For Bi2Te3 (R-3m), at which biaxial strain in the (0001) plane does the density come to 8.084 g/cm³ within 0.008 g/cm³? This is settled by LDA calculations in CP2K 2026.2. Runs can only be done at -2.25, -1.5, -0.75 and 0 %. Nothing in between is available.

A first calculation at 0 % comes out at 8.023 g/cm³. Current result too low. Physically, stretching a crystal usually lowers its density. That points towards -1.5 %, which returns 8.131 g/cm³.

By a linear estimate the target sits at about -0.85 %, so the next run is at the nearest available setting, -0.75 %. Result: 8.079 g/cm³. That is near enough to 8.084 g/cm³. Search finished after three runs.